## Which of the films that contain zinc had the wanted electron affinity

The goal was to find, among 12 films that contain zinc, a crystal with an electron affinity of 3.2 eV, give or take 0.1 eV. Candidates were calculated one by one with PBE in Quantum ESPRESSO 7.5. Below are the candidates together with their mean nearest-neighbour distance, as found in earlier calculations.

```
candidate	crystal structure	film	mean nearest-neighbour distance (Å)
ZnCdO2(010)	Cm	6.8 Å	1.9905
ZnSiN2(11-20)	R3m	4.6 Å	1.7529
ZnSe(110)	zinc blende	6.1 Å	2.4313
Zn4CdSe5(11-20)	R3m	6.2 Å	2.4538
Zn5TeSe2S2(100)	I-4m2	8.1 Å	2.3939
MgZn4CdO6(010)	Cm	10.0 Å	1.9674
ZnHg4Se5(11-20)	R3m	8.7 Å	2.5749
ZnCdTe2(100)	Pmn2_1	4.5 Å	2.6514
MgZnF4(100)	Cmmm	6.7 Å	1.9771
SrZnPF(100)	–	8 Å, Zn at the surface	2.3968
Zn2CdSe2S(010)	Cm	6.1 Å	2.3946
Zn2CdO3(100)	C2	5.1 Å	1.9574
```

Earlier results for films that contain zinc showed that those with a larger mean nearest-neighbour distance mostly had a smaller electron affinity, and this guided the choice.

The first candidate was MgZnF4(100), with an electron affinity of 4.8 eV. Too high, and the search moved to a larger mean nearest-neighbour distance, choosing ZnCdTe2(100) (2.6514 Å), which gave 3.2 eV. The calculation for ZnCdTe2(100) gave 3.2 eV, within the tolerance, so the search ended there after two runs.